### Which of the crystals that contain antimony has the wanted bulk modulus

Which of 14 crystals that contain antimony has a bulk modulus of 44 GPa, within 1 GPa? The bulk modulus is calculated for one candidate at a time, with PBE+D3(BJ) in CP2K 2026.2.

The mean nearest-neighbour distance of every candidate is known from earlier calculations. Here they are.

```
candidate,mean nearest-neighbour distance (Å)
Al3SbAs2 (I-4m2),2.503
Al2GaSb3 (P3m1),2.667
AlInSbN (P3m1),2.162
Ga4SbPN2 (I-42m),2.172
Al4BiSb3 (Pmm2),2.677
In4SbAs2P (I-4),2.636
InAlSb2 (P-4m2),2.723
BiSbTe2Se (P2/m),3.021
AlInSbAs (P3m1),2.565
In3Sb2As (P3m1),2.746
AlInSbP (P3m1),2.493
Ga2In2Sb3As (R3m),2.665
SbBr3 (C2/m),2.846
BiSb (rock salt),3.168
```

Earlier results for crystals that contain antimony help here. In these, the bulk modulus is mostly lower when the mean nearest-neighbour distance is larger.

We begin with Al4BiSb3 and get 52 GPa.

This is too high, so we need a larger mean nearest-neighbour distance. SbBr3 has 2.846 Å. Its result is 12 GPa.

Linear estimate for the mean nearest-neighbour distance: about 2.711 Å. Nearest remaining candidate: InAlSb2, with 2.723 Å. Result: 47 GPa.

From the last two results, a straight line points to a mean nearest-neighbour distance near 2.734 Å. In3Sb2As is nearest among the rest, at 2.746 Å. It gives 44 GPa.

So this is the crystal we wanted. It meets 44 GPa.